## Identification of a crystal of prescribed minimum direct gap among films that contain selenium

A minimum direct gap of 1.671 eV, within 0.050 eV, was sought among 14 films that contain selenium by calculating one candidate at a time with PBE in VASP 6.6.1. Values of the mean nearest-neighbour distance, obtained in earlier calculations, are available for all candidates and are listed below.

| candidate | crystal structure | film | mean nearest-neighbour distance (Å) |
|---|---|---|---|
| ZnCdSe2(11-20) | P3m1 | 8.4 Å | 2.49 |
| Cd2SeS(11-20) | R3m | 4.3 Å | 2.52 |
| Zn3Cd2SeS4(11-20) | R3m | 6.0 Å | 2.38 |
| ZnCdSeS(11-20) | P3m1 | 4.1 Å | 2.36 |
| In2SeS(100) | Pmn2_1 | 8.2 Å | 2.53 |
| ZnCd3Te2Se2(010) | Cm | 8.9 Å | 2.61 |
| Zn3Cd2Te3Se2(11-20) | R3m | 8.7 Å | 2.58 |
| Zn5TeSe2S2(100) | I-4m2 | 4.0 Å | 2.36 |
| Na2Se(110) | antifluorite | 19.3 Å | 2.93 |
| TlAgSe(010) | Pnma | 4.7 Å | 2.73 |
| Pb2SeS(11-20) | R-3m | 4.3 Å | 2.76 |
| GeSn2Te2Se(11-20) | P3m1 | 8.7 Å | 2.80 |
| Zn5Te3Se2(11-20) | R3m | 6.4 Å | 2.53 |
| Zn4CdSeS4(11-20) | R3m | 5.9 Å | 2.34 |

For films that contain selenium, earlier results indicate that the minimum direct gap is mostly smaller where the mean nearest-neighbour distance is larger. This was taken into account when the candidates were chosen.

1. The search was begun with Zn3Cd2Te3Se2(11-20), for which 1.476 eV was obtained.
2. Too low a result led to the choice of a crystal with a smaller mean nearest-neighbour distance, namely ZnCdSe2(11-20) (2.49 Å), which yielded 1.705 eV.

Since the result corresponds to the target of 1.671 eV, this crystal was taken as the one sought.